At which biaxial strain in the (0001) plane does the mean nearest-neighbour distance of WMoS4 (P-3m1) reach 2.415 Å, within 0.001 Å? To answer this I ran calculations with MACE-MPA-0+D3(BJ) in MACE 0.3.16. The calculations can only be carried out at 0, +0.5, +1 and +1.5 %, so the answer is limited to these settings.

The starting point was 0 %, where the result was 2.409 Å. It is known that stretching a crystal usually moves its atoms apart. As the value was too low, the next run used +1 %, and the result was 2.415 Å. As this is within the tolerance, no further runs were needed. The search took two runs in total.